## The volume per atom of CoSi2 (fluorite) as the biaxial strain in the (110) plane is varied

At which biaxial strain in the (110) plane does the volume per atom of CoSi2 (fluorite) come to 12.556 Å³, within 0.020 Å³? We answered this with SCAN+rVV10 calculations in VASP. Only 0, +1, +2 and +3 % are available as settings for the runs.

Starting at +1 %, we obtain 12.492 Å³. The current result is too low. Because stretching a crystal usually gives it more volume, the search moved to +2 %, which gave 12.596 Å³. The target of 12.556 Å³ lies between the results for +1 % and +2 %. These settings are neighbours. Neither result is within the tolerance, so the search ends without a match. The closest result, 12.596 Å³, came from +2 %. Interpolating linearly between the two gives about +1.6 %.